## Zr2Hf3CN4 (R3m): setting the volume per atom by biaxial strain in the (10-10) plane

Calculations with MACE-MPA-0, run in MACE, are used to find the biaxial strain in the (10-10) plane at which Zr2Hf3CN4 (R3m) has a volume per atom of 12.17 Å³ to within 0.02 Å³. Calculations are restricted to -1, 0, +1 and +2 %, with no values in between.

Starting at 0 % gives 12.02 Å³. Current value: too low. As stretching a crystal usually gives it more volume, the search turns to +2 %, which returns 12.33 Å³. Drawing a straight line through the last two results gives about +1.0 %, so the next run is at +1 %, the nearest setting. It gives 12.17 Å³. This is within the tolerance, so the search ends.